Using VASP with PBEsol, we calculate the band gap of 9 crystals that contain gadolinium, one at a time, looking for a value of 2.67 eV within 0.10 eV. Earlier calculations give the formation energy of each candidate, as listed in the table below.

```
candidate     structure  formation energy (eV/atom)
RbGdSe2            R-3m                       -1.75
GdNi3B            Pm-3m                       -0.38
LaGdRu4Si4         Cmmm                       -0.90
Gd2MoSiO8           I-4                       -3.00
GdPt2       cubic Laves                       -1.11
GdYP2              R-3m                       -1.66
KGdSn2O6         P4/mmm                       -2.16
GdLuO3            P-3m1                       -3.55
Gd2AlGaO6            Cm                       -3.03
```

In earlier results for crystals that contain gadolinium, crystals with a higher formation energy have usually had a smaller band gap. The search makes use of this trend.

The first candidate is GdPt2, whose band gap comes out at 0.00 eV. Since the value is too low, we try GdLuO3, whose formation energy is lower at -3.55 eV/atom. The result is 3.21 eV. The last two results, joined by a straight line, point to a formation energy near -3.14 eV/atom. We therefore try Gd2AlGaO6 (-3.03 eV/atom), the nearest remaining candidate, and obtain 2.68 eV. As this falls within the tolerance, the search ends with this crystal, after three runs in total.